# Searching crystals that contain indium for a target maximum atomic spin moment

This memo tracks a search through 8 crystals that contain indium for a maximum atomic spin moment of 3.698 μB, within 0.100 μB. Each candidate is run separately with LDA in CP2K 2026.2. The geometries were taken as relaxed with PBEsol, a different method from the one used for these results.

Here is the density of states near the Fermi level of each candidate, taken from earlier calculations:

| candidate | DOS within 0.2 eV of the Fermi level (states/eV per atom) |
|---|---|
| TiIn2CoN4 (P-6m2) | 0.302 |
| V2In3As3 (R32) | 0.527 |
| TiIn3O6 (R3) | 0.334 |
| ScMn2InO6 (P-3m1) | 0.149 |
| Mn3InO6 (R3) | 0.313 |
| In2Co3Ni3C2 (P-4m2) | 0.788 |
| GaIn2FeTe6 (P-6m2) | 0.871 |
| MnInO3 (P6_3/mmc) | 0.183 |

Earlier results for crystals that contain indium show that a higher density of states near the Fermi level mostly goes with a smaller maximum atomic spin moment. We use that to guide the choice.

First up is TiIn3O6, with a maximum atomic spin moment of 0.382 μB. Below target, so on to ScMn2InO6, where the density of states near the Fermi level is lower (0.149 states/eV per atom). It gives 3.688 μB. So this is the one, and the search ends here.